Among 11 crystals that contain vanadium, a crystal with a transverse speed of sound of 2.605 km/s, within 0.090 km/s, is sought. Calculations with PET-OMAD-S in UPET are carried out for one candidate after another. For each candidate, the volume per atom had already been calculated. These values are collected in the table below.

| candidate | volume per atom (Å³) |
|---|---|
| Ta3VC2N2 (P3m1) | 10.42 |
| VGaO4 (Cmcm) | 11.50 |
| VWSi4 (C2/m) | 12.96 |
| V2WN3 (P-62c) | 8.96 |
| VW2 (Fmmm) | 14.86 |
| VCu3S4 (I-42m) | 17.21 |
| TiVWSi6 (P2) | 13.16 |
| V2Sn (I4/mmm) | 15.38 |
| TiVMo (Imma) | 15.46 |
| V2ZnCdO7 (C2) | 12.91 |
| Ta2V2CN (P3m1) | 11.94 |

A trend known from earlier results for crystals that contain vanadium was used: a larger volume per atom mostly goes with a lower transverse speed of sound.

The search begins with Ta3VC2N2, which gives 3.675 km/s. A crystal with a larger volume per atom is required, as the last value is too high. TiVWSi6, whose volume per atom is 13.16 Å³, yields 4.505 km/s. For TiVWSi6, the value moves away from the target, which shows that the volume per atom is not the only factor. The search is continued nonetheless. With the result too high, VCu3S4 is taken next, as its volume per atom of 17.21 Å³ is larger. It gives 2.079 km/s. A straight line through the last two results puts the target at a volume per atom of about 16.33 Å³. Of the remaining candidates, TiVMo comes closest with 15.46 Å³, and it gives 2.610 km/s. The target of 2.605 km/s is matched within the tolerance by this crystal, and the search was closed after four runs.